For ZrHf3Te3Se5 (Pm), find the biaxial strain in the (001) plane that gives a volume per atom of 26.6 Å³, to within 0.1 Å³. You compute each setting with PET-MAD-S 1.6+D3(BJ) in UPET. Only the settings -4.5, -3, -1.5 and 0 % are available for runs.

You start at 0 % and obtain 27.1 Å³. So far the result is too high. We know that stretching a crystal usually gives it more volume. This tells us which side to search, and the next run uses -3 %, which gives 26.0 Å³.

A straight line through the two latest points meets the target at roughly -1.4 %. At -1.5 %, the nearest setting, the result is 26.6 Å³. This lies within the tolerance, so the search stops.